This protocol describes a search through 12 crystals that contain cadmium for a Young's modulus of 52 GPa, within 1 GPa. The candidates are calculated one by one with GPAW at the r2SCAN level. For each candidate, the formation energy is known from previous calculations, as listed here.

```
candidate            structure  formation energy (eV/atom)
CdAg                 CsCl type                      -0.067
AlCd2AgS4                I-42m                      -0.876
ZnCdTe2                   P3m1                      -0.543
LiLaCdSb2                 Pmmm                      -0.697
CsCdI3        cubic perovskite                      -1.281
Cd4Te3Se                  Amm2                      -0.598
In2CdSnAs4               I-42m                      -0.303
ZnCdHgSe3                 P3m1                      -0.599
In2CdSnAs2P2              Fmm2                      -0.289
AlCd2AuTe4               I-42m                      -0.459
CdS                zinc blende                      -0.820
Cd4TeSeS2                   Pm                      -0.721
```

For crystals that contain cadmium, earlier results indicate that the Young's modulus is mostly higher when the formation energy is higher. The next candidate is chosen with this in mind.

The first calculation, for In2CdSnAs2P2, gives 78 GPa. Since we are above the target, we move to a lower formation energy. AlCd2AgS4, at -0.876 eV/atom, gives 51 GPa. Hence this crystal is the one we set out to find, and the search ends.